What thickness of a film with (010) faces puts the electron affinity of AlBN2 (Cm) at 2.990 eV? Within 0.040 eV is good enough. We try settings one by one with PBEsol in Quantum ESPRESSO. The choices are 4.1, 5.4, 6.8 and 8.2 Å. Those are the only settings we can run.

We start at 4.1 Å. That gives 3.637 eV. Too high at the extreme setting. So we can drop that end and look only the other way. 6.8 Å is next. The result is 2.745 eV.

We know it's between 4.1 Å and 6.8 Å. Try 5.4 Å. That gives 2.977 eV. This one is within the tolerance. So we are finished. It took three runs.